Calculations with PBEsol in VASP 6.6.1 were used to find the pressure at which the lattice parameter a of Al5NiCuPt2 (P3m1) came to 3.9943 Å, to within 0.0030 Å. Runs were available for 0, 1.5, 3 and 4.5 GPa, and only for these.

A first run was made at 0 GPa. It gave 4.0476 Å. 1.5 GPa was run next and gave 4.0281 Å. It lay on the side indicated by physics, since pressure usually shortens the lattice parameters and the value so far had been too high.

From the last two runs, a linear estimate placed the target near 4.1 GPa. Since 4.5 GPa was the closest available setting, it was used, giving 3.9933 Å. With this the target of 3.9943 Å was met within the tolerance, and the search stopped.

The runs described above are listed below in the order in which they were carried out.

| pressure (GPa) | a (Å) |
|---|---|
| 0 | 4.0476 |
| 1.5 | 4.0281 |
| 4.5 | 3.9933 |